Finding the share of Ti replaced by Cr that gives a target volume per atom for TiN (rock salt)

Target: volume per atom of TiN (rock salt) equal to 9.10 Å³ within 0.03 Å³, varying share of Ti replaced by Cr. Method PBEsol, code unnamed. Only 0, 25, 50 and 75 % can be run, and nothing in between.

At 75 % the result is 8.73 Å³. Result of the first run is too low, and it was taken at the outermost setting. The search therefore continues on the only side left, with 50 %, giving 8.92 Å³.

The last two runs, joined by a straight line, reach the target at roughly 26 %. At 25 %, the nearest possible setting, the result is 9.09 Å³. This meets the target within the tolerance. Total: three runs.